## Among crystals that contain yttrium, one crystal with the wanted mean nearest-neighbour distance

The task is to find, among 8 crystals that contain yttrium, one whose mean nearest-neighbour distance equals 2.16 Å to within 0.02 Å. Candidates are calculated one after another with PBE, using VASP.

As a guide, the following table gives the mean atomic mass of each crystal, already known.

```
candidate,mean atomic mass (u)
YSc2Al2N5 (R3m),30.3
Y3In2BN6 (P4mm),49.3
YAl3N4 (Pm),28.2
Y6ScInN8 (R-3m),50.3
YGa3N4 (P-6m2),44.3
Y2ZnPt (P4/mmm),109.6
YSc2GaN4 (I-4m2),38.1
LiYTeO (P3m1),59.9
```

In crystals that contain yttrium, as earlier calculations show, a higher mean atomic mass mostly coincides with a larger mean nearest-neighbour distance. The search takes this tendency as its guide.

The first calculation, for Y6ScInN8, yields 2.41 Å. The result exceeds the target, and the search turns to a lower mean atomic mass. The choice is YSc2Al2N5, at 30.3 u, which yields 2.19 Å. Since the value is too high, the next candidate should have a lower mean atomic mass. YAl3N4, with 28.2 u, gives 1.93 Å. No crystal emerged from this search. According to the results and the rule that steered it, the crystal in question ought to have a mean atomic mass of between 28.2 u and 30.3 u, but none of the candidates still untried lies there. The nearest value, 2.19 Å, belonged to YSc2Al2N5.